We have 12 films with (10-10) faces that contain germanium, and we want to find one with a work function of 4.57 eV, within 0.03 eV. The work function is calculated with PBEsol in the unnamed code, one candidate at a time. Here are the candidates together with their mean nearest-neighbour distances, taken from earlier calculations.

```json
[
  {"candidate": "GeSn2C(10-10)", "crystal structure": "P6_3mc", "film": "13.5 Å", "mean nearest-neighbour distance (Å)": 2.3065},
  {"candidate": "Rh7Ge2Pb5(10-10)", "crystal structure": "–", "film": "11 Å, Ge at the surface", "mean nearest-neighbour distance (Å)": 2.5892},
  {"candidate": "Ni6Ge2P(10-10)", "crystal structure": "P-62m", "film": "21.2 Å", "mean nearest-neighbour distance (Å)": 2.2709},
  {"candidate": "Fe2Co3Ge(10-10)", "crystal structure": "P-3m1", "film": "3.4 Å", "mean nearest-neighbour distance (Å)": 2.3015},
  {"candidate": "MnPdGe(10-10)", "crystal structure": "P-62m", "film": "10.1 Å", "mean nearest-neighbour distance (Å)": 2.5357},
  {"candidate": "Hf2Mn5Pd3Ge5(10-10)", "crystal structure": "–", "film": "10 Å, Hf at the surface", "mean nearest-neighbour distance (Å)": 2.5762},
  {"candidate": "Al5Ru3Ge(10-10)", "crystal structure": "–", "film": "15 Å, Ge at the surface", "mean nearest-neighbour distance (Å)": 2.5155},
  {"candidate": "Cu3Ge(10-10)", "crystal structure": "P6_3/mmc", "film": "13.6 Å", "mean nearest-neighbour distance (Å)": 2.5258},
  {"candidate": "MgGeN2(10-10)", "crystal structure": "R-3m", "film": "4.3 Å", "mean nearest-neighbour distance (Å)": 1.9909},
  {"candidate": "CuAuGeSn(10-10)", "crystal structure": "–", "film": "7 Å, Ge at the surface", "mean nearest-neighbour distance (Å)": 2.5618},
  {"candidate": "Si3Ge6SnPb2(10-10)", "crystal structure": "P31m", "film": "12.4 Å", "mean nearest-neighbour distance (Å)": 2.4880},
  {"candidate": "ScAgGe(10-10)", "crystal structure": "P-62m", "film": "15.7 Å", "mean nearest-neighbour distance (Å)": 2.6694}
]
```

Earlier results for films with (10-10) faces that contain germanium show that those with a larger mean nearest-neighbour distance mostly have a smaller work function. We can use this to guide our choice among the candidates.

First we take Al5Ru3Ge(10-10), for which the work function is 4.61 eV. The result is above the target. Moving to a larger mean nearest-neighbour distance leads to MnPdGe(10-10), whose mean nearest-neighbour distance is 2.5357 Å. The calculation gives 4.55 eV. This falls within the tolerance, so the search is complete after two runs, and this crystal is our answer.